Among 10 films that contain gallium, the search looks for an ionisation energy of 5.22 eV, allowing 0.03 eV. Each candidate is calculated separately with PBE in VASP 6.6.1. Known values of the band gap, from previous calculations, for all candidates:

| candidate | crystal structure | film | band gap (eV) |
|---|---|---|---|
| GaAlSb2(010) | Pmc2_1 | 22.7 Å | 0.55 |
| Ga2In3As5(010) | Cm | 4.2 Å | 1.49 |
| Ga4As3P(010) | Cm | 4.0 Å | 1.61 |
| Ga5Sb3As2(11-20) | R3m | 8.5 Å | 0.72 |
| GaP(10-10) | wurtzite | 13.4 Å | 1.37 |
| Sc2GaN3(10-10) | P-3m1 | 8.2 Å | 0.80 |
| CsGaS2(001) | C2/c | 8.3 Å | 2.58 |
| NaGaSe2(101) | I4/mcm | 7.4 Å | 1.93 |
| GaIn4As3P2(100) | Imm2 | 4.2 Å | 1.29 |
| Al3GaO6(100) | – | 12 Å, Ga at the surface | 3.54 |

The search is guided by earlier results for films that contain gallium, in which a larger band gap mostly came with a higher ionisation energy. For GaIn4As3P2(100), the first candidate, the ionisation energy is 5.15 eV. Below target, so the next candidate is GaP(10-10), with a larger band gap of 1.37 eV. It gives 5.23 eV. The search ends with this crystal.